Calculations with PBEsol in VASP are used to find, among 15 crystals that contain palladium, a crystal whose density equals 18.0 g/cm³ to within 0.5 g/cm³. Only one candidate is calculated at a time. The candidates are listed below together with their mean atomic masses, which are known in advance.

| candidate | structure | mean atomic mass (u) |
|---|---|---|
| InPd2Sb | P4/mmm | 112.36 |
| GaPd3 | Cu3Au type | 97.25 |
| Cu2AgPd | P4/mmm | 85.35 |
| Ca2PdO3 | Immm | 39.10 |
| Hf4PdPt3Ge4 | P-43m | 141.34 |
| AlCuAgPd | F-43m | 76.20 |
| CoPdSi | Pm | 64.48 |
| Au2PdPt | P2/m | 173.86 |
| Nb2Ni5Pd5 | Pmmm | 84.28 |
| CuPdSb2 | P-3m1 | 103.37 |
| K2PdF4 | P4/mmm | 37.23 |
| FePdB2 | Pmc2_1 | 45.97 |
| LuPd2Sb | Heusler | 127.39 |
| PdIr | Pmmm | 149.32 |
| Fe9CoPdPt | Pm | 71.92 |

Candidates were chosen with reference to earlier results for crystals that contain palladium, which show that a higher mean atomic mass mostly goes with a higher density.

The first candidate is GaPd3, for which a density of 11.2 g/cm³ is obtained.

Since the value is too low, the search moves to a higher mean atomic mass. For Au2PdPt, with 173.86 u, 18.3 g/cm³ is obtained.

As this value lies within the tolerance of the target, the search among the crystals was concluded with this candidate.